The aim is to find the thickness of a film with (110) faces at which TiVC2 (P4/mmm) has a surface energy of 1.552 J/m², within 0.002 J/m². Each run is a PBEsol calculation in Quantum ESPRESSO 7.5. No settings other than 4.2, 8.4, 12.6 and 16.8 Å can be run.

A first calculation at 4.2 Å yields 1.827 J/m².

Because the first run sat at the edge of the range and its value was too high, the search can only move in one direction. 8.4 Å is next and yields 1.556 J/m².

Not yet far enough. The search continues to 16.8 Å, where the result is 1.545 J/m².

The target is bracketed by 8.4 Å and 16.8 Å. Running at 12.6 Å, in between, gives 1.552 J/m².

That meets the target of 1.552 J/m². Search complete.

All runs from the text above, in order of execution, are collected in the table below.

| thickness (Å) | surface energy (J/m²) |
|---|---|
| 4.2 | 1.827 |
| 8.4 | 1.556 |
| 16.8 | 1.545 |
| 12.6 | 1.552 |